### Finding a target minimum direct gap among films with (100) faces

We are looking for a crystal among 15 films with (100) faces whose minimum direct gap is 1.63 eV, give or take 0.20 eV. Each candidate is calculated separately with PBE in the unnamed plane-wave code. We start from the mean nearest-neighbour distance of each candidate, which earlier calculations provide. The table shows the values.

<table>
<tr><th>candidate</th><th>crystal structure</th><th>film</th><th>mean nearest-neighbour distance (Å)</th></tr>
<tr><td>Sn4PbTe4Se(100)</td><td>I4mm</td><td>4.5 Å</td><td>2.946</td></tr>
<tr><td>HfTiO4(100)</td><td>C2/m</td><td>6.1 Å</td><td>1.912</td></tr>
<tr><td>AuPS4(100)</td><td>I-4</td><td>6.6 Å</td><td>2.119</td></tr>
<tr><td>B2Te5(100)</td><td>I4/m</td><td>8.0 Å</td><td>2.347</td></tr>
<tr><td>ZrHfO4(100)</td><td>P2_1</td><td>15.3 Å</td><td>2.060</td></tr>
<tr><td>CdSn2O3(100)</td><td>C2/m</td><td>9.1 Å</td><td>2.156</td></tr>
<tr><td>ZnHg2TeS2(100)</td><td>Imm2</td><td>4.3 Å</td><td>2.414</td></tr>
<tr><td>SiO2(100)</td><td>rutile</td><td>8.5 Å</td><td>1.743</td></tr>
<tr><td>SrCaTi2O6(100)</td><td>–</td><td>8 Å, O at the surface</td><td>1.997</td></tr>
<tr><td>Sr2ZrHfO6(100)</td><td>I4/m</td><td>8.7 Å</td><td>2.127</td></tr>
<tr><td>SrClF(100)</td><td>P4/nmm</td><td>10.4 Å</td><td>2.634</td></tr>
<tr><td>Li3PSe2S2(100)</td><td>P-42_1m</td><td>15.4 Å</td><td>2.271</td></tr>
<tr><td>Y2ScInN4(100)</td><td>I4/mmm</td><td>9.5 Å</td><td>2.272</td></tr>
<tr><td>Al2O3(100)</td><td>C2/m</td><td>11.6 Å</td><td>1.800</td></tr>
<tr><td>GaIn4Sb5(100)</td><td>I-4m2</td><td>7.0 Å</td><td>2.819</td></tr>
</table>

Within films with (100) faces, earlier results link the two properties. Crystals with a larger mean nearest-neighbour distance mostly have a smaller minimum direct gap, and we pick the next candidate with this in mind.

Our first candidate, Y2ScInN4(100), gives a minimum direct gap of 0.39 eV. To bring the result up, we choose ZrHfO4(100), whose mean nearest-neighbour distance of 2.060 Å is smaller. Its result is 3.50 eV. A linear estimate from the last two results points to a mean nearest-neighbour distance of roughly 2.187 Å. The closest candidate left is CdSn2O3(100), at 2.156 Å, which gives 1.56 eV. This is the crystal we were looking for, so the search stops here.